Finding the strain along [111] under uniaxial stress that gives In4Se3S (Pm-3m) the wanted volume per atom

We want to know at what strain along [111] under uniaxial stress the volume per atom of In4Se3S (Pm-3m) comes to 23.42 Å³, give or take 0.01 Å³. To find out, we run LDA in CP2K. You can pick from -1.5, 0, +1.5 and +3 %, and no other settings are possible for the runs.

The first setting is -1.5 %, which gives 23.30 Å³.

The result so far is too low. Since stretching a crystal usually gives it more volume, the next run uses +1.5 %, which gives 23.42 Å³.

That is close enough to 23.42 Å³, and the search ends after two runs.